Searching crystals of space group Cc that contain tellurium for a wanted band gap

Target: a band gap of 0.60 eV, within 0.07 eV, among 11 crystals of space group Cc that contain tellurium. Calculations are PBEsol in GPAW 26.7.0, one candidate per run. I collected the formation energy of the candidates from earlier calculations:

| candidate | formation energy (eV/atom) |
|---|---|
| Ga2Te3 | −0.2825 |
| Li3TaTe2Se2 | −0.7774 |
| Cs4SnTeS3 | −0.9653 |
| Li2HgSiTeSe3 | −0.6360 |
| Al2Te3 | −0.3673 |
| Zn3CdHgTe5 | −0.3432 |
| BiSbTe3 | −0.0495 |
| AlGaTeS2 | −0.7137 |
| Ag2SiTe3 | −0.0261 |
| Zn4Te3S | −0.4619 |
| Al2TeSeS | −0.7689 |

Previous results for crystals of space group Cc that contain tellurium link a higher formation energy with a smaller band gap in most cases, and I choose the next candidate with that in mind.

Candidate 1 is Li2HgSiTeSe3. Result: 0.96 eV. The result is above the target, so I picked Zn4Te3S, with a higher formation energy of −0.4619 eV/atom. Result: 0.87 eV. Too high. I moved to Al2Te3, whose formation energy is higher (−0.3673 eV/atom), and got 1.23 eV. Against the rule of thumb, Al2Te3 took the result further from the target, which shows the formation energy is not all that matters. To bring the value down I chose BiSbTe3, whose formation energy of −0.0495 eV/atom is higher. Its result is 0.00 eV. Linear estimate: formation energy about −0.2045 eV/atom. Nearest remaining: Ga2Te3, −0.2825 eV/atom. Result: 0.62 eV. Good enough: this crystal meets the target, and it took five runs.